**Search over share of Co replaced by Ir for a chosen lattice parameter c in CoSn (P6/mmm)**

Runs with HSE06 in the unnamed code are used to find the share of Co replaced by Ir at which CoSn (P6/mmm) has a lattice parameter c of 4.2143 Å, to within 0.0100 Å. Calculations are available only at the following settings: 0, 33.3, 66.7 and 100 %.

The first setting tried is 100 %, and the value there is 4.3317 Å. The search proceeds to 66.7 % and obtains 4.2868 Å. This follows from the first run, made at the edge of the range, having returned too high a value, which left only one side to explore. A linear estimate based on the last two runs gives about 13 %. Taking the nearest available setting, 0 %, the result is 4.1375 Å. Drawing a straight line through the last two results gives about 34 % for the target. The run is made at 33.3 %, the nearest available setting, and yields 4.2182 Å. This value is acceptable, being within the tolerance, and the search concludes with four runs in all.